## Finding the biaxial strain in the (0001) plane that gives Nb4Se3S5 (P3m1) a chosen density

The question here is which biaxial strain in the (0001) plane brings the density of Nb4Se3S5 (P3m1) to 5.05 g/cm³, with a tolerance of 0.01 g/cm³. The runs were done with rev-vdW-DF2 in CP2K 2026.2. Runs are possible only at the following settings: 0, +1, +2 and +3 %.

The search begins with a run at 0 %, which gives 5.20 g/cm³. The value so far is too high. Since stretching a crystal usually lowers its density, the next run uses +2 %, which gives 5.05 g/cm³. This is within the tolerance, so the search ends here.